For TiSi (Pnma), which biaxial strain in the (001) plane gives a mean nearest-neighbour distance of 2.473 Å, within 0.001 Å? Each run is an r2SCAN calculation in the unnamed code. The set of possible settings is fixed. It consists of -0.5, 0, +0.5 and +1 %.

First run: 0 %, giving 2.476 Å.

Because stretching a crystal usually moves its atoms apart and the current value is too high, the next setting to try is −0.5 %. This yields 2.473 Å. That meets the tolerance, and the search stops after two runs.